Finding the biaxial strain in the (010) plane that gives CoNiPt2 (Cmmm) a target density

Target: a density of 16.34 g/cm³ for CoNiPt2 (Cmmm), give or take 0.02 g/cm³. The setting to find is the biaxial strain in the (010) plane. Calculations are done with PBEsol in VASP. The available settings are -1, 0, +1 and +2 %. There are no runs at any other setting.

We start at +2 %. That gives 16.10 g/cm³.

We know that stretching a crystal usually lowers its density. With the current value too low, that points to 0 %, and the run there gives 16.35 g/cm³. Inside the tolerance. The search finishes after two runs.